This section looks for a band gap of 1.040 eV, to within 0.100 eV, among 13 crystals that contain gallium. The band gap of each candidate is computed separately with PBE in SIESTA. The mean atomic mass of each candidate is already known and is listed below.

```
candidate,mean atomic mass (u)
AlGa2As3 (P3m1),65
La2Ga3Ir2Sb3 (Cm),124
AlGaIn2Se3S3 (P1),66
AlGa2InP4 (Pm),51
Al3Ga2BN6 (Cm),26
ScHfGaAu (F-43m),123
ScAl2GaSiO8 (Cm),25
K3GaO3 (C2/m),34
AlGa5Sb6 (Cm),92
GaAlN2 (P-4m2),31
LuGaO3 (C2/m),59
AgGaS2 (I-42d),60
LiHfGa (P-6m2),85
```

Earlier results for crystals that contain gallium show that those with a higher mean atomic mass mostly have a smaller band gap. This trend guides the choice of candidates.

We start with GaAlN2, which gives 2.705 eV. Above the target, the search moves to a higher mean atomic mass and takes AlGaIn2Se3S3 (66 u). This gives 0.000 eV. From a straight line through the two latest results, the target corresponds to a mean atomic mass of roughly 53 u. Among the remaining crystals, AlGa2InP4 (51 u) is closest. Its result is 1.259 eV. A straight line through the last two results puts the target at a mean atomic mass of about 54 u. Of the remaining candidates, LuGaO3 comes nearest (59 u) and gives 3.063 eV. Contrary to the rule of thumb, LuGaO3 lies further from the target. The mean atomic mass alone does not decide the result, and the search goes on. Being above the target, this calls for a higher mean atomic mass. AlGa2As3, at 65 u, gives 0.559 eV. A linear estimate from the last two results places the target near a mean atomic mass of 64 u. The closest remaining candidate is AgGaS2, at 60 u, with 1.038 eV. This crystal satisfies the tolerance and is the one looked for, and the search concludes after six runs.